For GaP (zinc blende), we look for the biaxial strain in the (001) plane that brings the mean nearest-neighbour distance to 2.389 Å, to within 0.001 Å, using PET-OMat-S calculations in UPET. For this, the options are 0, +0.5, +1 and +1.5 %, with nothing outside that list.

We start at 0 %, which gives 2.384 Å. +1 % comes next, because the value is too low and stretching a crystal usually moves its atoms apart. This run gives 2.393 Å.

A straight line through the last two runs reaches the target at about +0.56 %. The nearest available setting is +0.5 %, which gives 2.389 Å. This result is within tolerance, and the search is done.